At what biaxial strain in its plane does BiSbTeSe2 (single layer) have an ionisation energy of 5.89 eV, to within 0.01 eV? I find out with calculations in GPAW 26.7.0, using LDA. Calculations can be done at 0, +0.75, +1.5 and +2.25 % and at no other settings.

Beginning with 0 %, I get 5.76 eV.

I began at an extreme setting, and the value came out too low. That leaves the settings on a single side, and of these I take +0.75 % next. The result is 5.81 eV.

A linear estimate from the last two runs puts the target near +1.95 %. I run at +2.25 %, the closest available setting, and get 5.90 eV.

With this value inside the tolerance, the search is complete after three runs.